Calculations with vdW-DF-cx in VASP, performed for one candidate at a time, were used to find which of 12 crystals of three elements has a minimum direct gap of 7.8 eV, within 0.2 eV. All calculations were performed on structures relaxed beforehand with r2SCAN. Already known for all candidates, the mean atomic mass is shown below.

| candidate | structure | mean atomic mass (u) |
|---|---|---|
| Si5GeN8 | Pm | 23 |
| Be4HgTe5 | I-4 | 87 |
| K2SnF6 | Fm-3m | 35 |
| BPO4 | I-4 | 18 |
| Na3SbO4 | P-43n | 32 |
| Ag2BiO3 | Pnn2 | 79 |
| YVO4 | I4_1/amd | 34 |
| YVS4 | I4_1/amd | 45 |
| ScAlN2 | C2/m | 25 |
| Na2GeO3 | Cmc2_1 | 28 |
| Cd6TeS5 | C2 | 80 |
| LiNbO3 | R3c | 30 |

Among crystals of three elements, a higher mean atomic mass has mostly gone with a smaller minimum direct gap in earlier results. The search was guided by this relation.

We began with YVO4, whose minimum direct gap comes out as 2.9 eV.

Next, Si5GeN8 was chosen for its lower mean atomic mass of 23 u, since the previous value was too low. It yields 4.3 eV.

With the value below the target, we turned to BPO4, whose mean atomic mass is lower at 18 u, giving 7.8 eV.

With this result within the tolerance, the crystal meets the target of 7.8 eV, and no further candidates were examined.